I want to know at which biaxial strain in the (0001) plane the band gap of BN (P-6m2) reaches 4.068 eV, within 0.007 eV. I answer this with non-SCC DFTB+LJ calculations in DFTB+ 25.1. The crystal structures were relaxed beforehand with rev-vdW-DF2, not with the method used here. The available runs cover -4.5, -3, -1.5 and 0 % and nothing in between.

Starting at 0 %, I obtain 3.933 eV. My first run used a setting at one end of the available range, and the value came out too low. That left only the settings on one side. I ran -1.5 % next, and it gave 3.975 eV. By a linear estimate from the last two runs, the target lies near -4.8 %. I run the closest available setting, -4.5 %, and get 4.068 eV. This result meets the target within the tolerance, and three runs were enough.